At which pressure does the minimum direct gap of BN (P6_3/mmc) reach 3.224 eV, within 0.010 eV? Calculations with non-SCC DFTB+LJ in DFTB+ 25.1 can answer this. The atom positions and cell shapes come from an earlier relaxation with r2SCAN+rVV10. Runs were possible at a fixed set of settings only. These were 0, 1, 2 and 3 GPa.

At 3 GPa, the calculation gives 3.154 eV.

A value that is too low at an end of the range leaves just one direction to go. So the search moves to 1 GPa. This run gives 3.308 eV.

Draw a straight line through the last two points. It reaches the target near 2.1 GPa. At 2 GPa, the nearest option, the result is 3.228 eV.

That meets the target of 3.224 eV, so the search is over.